Searching over the shear strain between [0001] and [1-100] for a wanted mean nearest-neighbour distance of Sc4InN5 (R-3m)

The task is to find the shear strain between [0001] and [1-100] at which Sc4InN5 (R-3m) has a mean nearest-neighbour distance of 2.2465 Å. A deviation of 0.0020 Å is allowed. Each run uses SevenNet-0 in SevenNet. The calculations can be done only at 0, +1.12, +2.25 and +3.38 %.

The first setting tried is 0 %. It yields 2.2611 Å.

The first run sits at one end of the available settings. Its value is too high. Settings on one side remain to be tried. Next comes +2.25 %, with a result of 2.2397 Å.

A linear estimate from the last two runs points to about +1.5 %. We take the nearest setting, +1.12 %. The result is 2.2505 Å.

The settings +1.12 % and +2.25 % sit next to each other, and 2.2465 Å lies between their results. The tolerance is not met by either. The nearest result is 2.2505 Å, from +1.12 %. A straight line through both results crosses 2.2465 Å at about +1.5 %.